Which of 11 crystals of space group C2/m has a band gap of 0.7 eV, within 0.1 eV? We answer this by calculating the band gap of one candidate after another with r2SCAN in GPAW. All structures used here were relaxed beforehand with PBEsol. The mean atomic mass, known beforehand for all candidates, is given in the table below.

```json
[
  {"candidate": "V2Zn2O7", "mean atomic mass (u)": 31.3},
  {"candidate": "AlInO3", "mean atomic mass (u)": 38.0},
  {"candidate": "ScGaCu2O4", "mean atomic mass (u)": 38.2},
  {"candidate": "NbO2", "mean atomic mass (u)": 41.6},
  {"candidate": "LiGaSiO4", "mean atomic mass (u)": 24.1},
  {"candidate": "TaWSi4", "mean atomic mass (u)": 79.5},
  {"candidate": "ScInCu2O4", "mean atomic mass (u)": 43.9},
  {"candidate": "NiCu3Ag2", "mean atomic mass (u)": 77.5},
  {"candidate": "Li3Sn2Bi2", "mean atomic mass (u)": 96.6},
  {"candidate": "ScAlCu2O4", "mean atomic mass (u)": 32.9},
  {"candidate": "TiAl", "mean atomic mass (u)": 37.4}
]
```

The choice of candidates follows a trend from earlier results for crystals of space group C2/m: a higher mean atomic mass mostly comes with a smaller band gap. V2Zn2O7 is calculated first and gives a band gap of 2.2 eV. This is above the target, so a crystal with a higher mean atomic mass is next: ScInCu2O4, with 43.9 u. It gives 1.5 eV. Since the result exceeds the target, the next candidate has a higher mean atomic mass. This is NiCu3Ag2 (77.5 u), which gives 0.0 eV. The search ended without a match. The results so far and the rule that guided the search place the wanted crystal at a mean atomic mass between 43.9 u and 77.5 u, but none of the untried candidates falls in that range. The closest value came from NiCu3Ag2, at 0.0 eV.